### Tuning the band gap of Li2Nb4O11 (C2/m) by pressure

The question is at which pressure the band gap of Li2Nb4O11 (C2/m) equals 4.08 eV, to within 0.01 eV. It is answered by HSE06 calculations carried out in the unnamed code. Structural relaxation was performed separately, with PBE+D3(BJ). Runs are available only at the following settings: 0, 3, 6, 9 and 12 GPa.

The initial calculation at 0 GPa yields 4.15 eV.

Run 1 was made at an extreme setting, and its result was too high. The search therefore continues on one side only, with 3 GPa. Result: 4.11 eV.

A straight line through the last two runs reaches the target at about 5.3 GPa. The nearest available setting is 6 GPa, which gives 4.08 eV.

The result agrees with the target of 4.08 eV within the tolerance. The search is complete after three runs.